The aim is to find, among 13 crystals of space group Amm2, one with a maximum zone-centre phonon frequency without LO shift of 360 cm⁻¹ (tolerance 20 cm⁻¹). Candidates are calculated one by one using SevenNet-l3i5 in SevenNet.

For each candidate, the mean nearest-neighbour distance is already known from earlier calculations and is given here.

| candidate | mean nearest-neighbour distance (Å) |
|---|---|
| ZrHf2NbO8 | 2.0593 |
| Zr3HfS8 | 2.5716 |
| B4BiP3 | 2.0284 |
| Nb7WCN5 | 2.1795 |
| KScHf2O6 | 2.1004 |
| V7WCN5 | 2.0101 |
| Na2LiS3 | 2.4426 |
| TaNbSi4 | 2.5465 |
| Ta7WCN5 | 2.1656 |
| Mg2ZrTiO6 | 1.9377 |
| ZrTiSn2O6 | 2.0011 |
| La3AlO6 | 2.1312 |
| In4AsP3 | 2.5905 |

The choice was guided by earlier results for crystals of space group Amm2: where the mean nearest-neighbour distance is larger, the maximum zone-centre phonon frequency without LO shift is mostly lower. Na2LiS3 is calculated first and gives 422 cm⁻¹. As the result exceeds the target, the next candidate has a larger mean nearest-neighbour distance. TaNbSi4 (2.5465 Å) yields 397 cm⁻¹. To bring the value down, a candidate with a larger mean nearest-neighbour distance is needed. In4AsP3, whose mean nearest-neighbour distance is 2.5905 Å, gives 322 cm⁻¹. Taking the last two results as points on a straight line places the target at a mean nearest-neighbour distance near 2.5682 Å. With 2.5716 Å, Zr3HfS8 is the nearest remaining candidate. It gives 359 cm⁻¹. This crystal is therefore the one sought, and the search ends here.